**The biaxial strain in the (110) plane at which CsKAgBiBr6 (F-43m) has the wanted mean nearest-neighbour distance**

Goal: find the biaxial strain in the (110) plane at which CsKAgBiBr6 (F-43m) has a mean nearest-neighbour distance of 2.9979 Å (±0.0002 Å). All runs used PBEsol in SIESTA 5.4.2. Runs are only available at 0, +0.75, +1.5 and +2.25 %.

A first run at +1.5 % gives 2.9973 Å. That falls short, and the direction isn't clear from one run. At +2.25 % I get 2.9571 Å.

The step went the wrong way. At +0.75 %, on the other side, I get 2.9979 Å. That is close enough, so the search stops after three runs.